## Target maximum zone-centre phonon frequency without LO shift: a search among crystals of three elements

Goal: find among 12 crystals of three elements one with a maximum zone-centre phonon frequency without LO shift of 433.72 cm⁻¹ within 20.00 cm⁻¹. Candidates are calculated one after another using PET-MAD-S 1.6 in UPET. Each candidate's mean atomic mass is known in advance:

| candidate | structure | mean atomic mass (u) |
|---|---|---|
| Be4CdS5 | R3m | 31 |
| ZnPbSe2 | I4/mcm | 108 |
| TaVSe5 | I4mm | 90 |
| LiCdF3 | cubic perovskite | 35 |
| LiInTe2 | I4/mcm | 94 |
| ZrTaSi2 | R-3m | 82 |
| MgPbSe2 | P3m1 | 97 |
| VMoGe4 | P2_1/m | 73 |
| Lu3InN4 | C2/m | 87 |
| TiNb2Si2 | P4/mbm | 58 |
| NbIrRu2 | P4/mmm | 122 |
| GaIn3P4 | Cmmm | 67 |

The search relies on earlier results for crystals of three elements. In these, the maximum zone-centre phonon frequency without LO shift is mostly lower where the mean atomic mass is higher.

The first candidate is TaVSe5. Its maximum zone-centre phonon frequency without LO shift comes out as 284.28 cm⁻¹. Too low. So the next pick has a lower mean atomic mass. GaIn3P4, with 67 u, gives 303.72 cm⁻¹. That is too low. Next comes a crystal with a lower mean atomic mass: LiCdF3, at 35 u. It gives 488.95 cm⁻¹. That is too high. Next comes a crystal with a higher mean atomic mass: TiNb2Si2, at 58 u. It gives 443.76 cm⁻¹. This crystal fits. The search is complete after four runs.